Goal: find which of 10 crystals of four elements has a formation energy of −1.05 eV/atom, within 0.09 eV/atom. We calculate the formation energy one candidate at a time with PBE in the unnamed plane-wave code.

Earlier calculations give the mean nearest-neighbour distance for each candidate, listed in the table below.

```
candidate     structure  mean nearest-neighbour distance (Å)
Mg2AlIn3S8         R-3m                                 2.50
Co3RuSiGe            Pm                                 2.36
La2CdNiSb4        P-4m2                                 3.01
CdSnAsP      I2_12_12_1                                 2.60
Zn4HgSnS6         P-3m1                                 2.58
ZnCoNiO4           Imma                                 1.92
Li2NbVO6             R3                                 1.85
AlGaAg2Se4         Aem2                                 2.46
Cd3Sn3Se5S         P3m1                                 2.73
Mg6Al3GaO12          Cm                                 1.94
```

The choice follows a trend from earlier results: in crystals of four elements, the mean nearest-neighbour distance and formation energy mostly rise together, so a larger mean nearest-neighbour distance points to a higher formation energy.

We start with Co3RuSiGe and get −0.24 eV/atom. We need a lower value and turn to ZnCoNiO4, with a smaller mean nearest-neighbour distance of 1.92 Å. It returns −1.09 eV/atom. That settles it. This crystal is the one sought, found after two runs.